I want to find, among 8 crystals of space group C2/c, one with a band gap of 3.374 eV within 0.200 eV. Each candidate is calculated separately with PBE in Quantum ESPRESSO 7.5.

The table below shows the mean nearest-neighbour distance for every candidate, taken from earlier calculations.

| candidate | mean nearest-neighbour distance (Å) |
|---|---|
| Ag2PbO2 | 2.1437 |
| Ta3WC4 | 2.2051 |
| CaMgSi2O6 | 1.7451 |
| LiTaO3 | 1.9678 |
| LiAuO2 | 2.0027 |
| LiAuSe2 | 2.5410 |
| BaS2 | 2.4777 |
| LiAuS2 | 2.3986 |

In earlier results for crystals of space group C2/c, the band gap is mostly smaller when the mean nearest-neighbour distance is larger. This tells me which candidate to try.

First I calculate LiAuO2: 1.200 eV. Since that falls short, I pick CaMgSi2O6, with the smaller mean nearest-neighbour distance of 1.7451 Å. Its result is 4.998 eV. The value is too high, so the next candidate is LiTaO3, with a larger mean nearest-neighbour distance of 1.9678 Å. It yields 4.276 eV. Answer: no match found. Going by the results so far and the rule I followed, the mean nearest-neighbour distance of the wanted crystal should lie between 1.9678 Å and 2.0027 Å. No untried candidate falls in this interval. The nearest value came from LiTaO3, with 4.276 eV.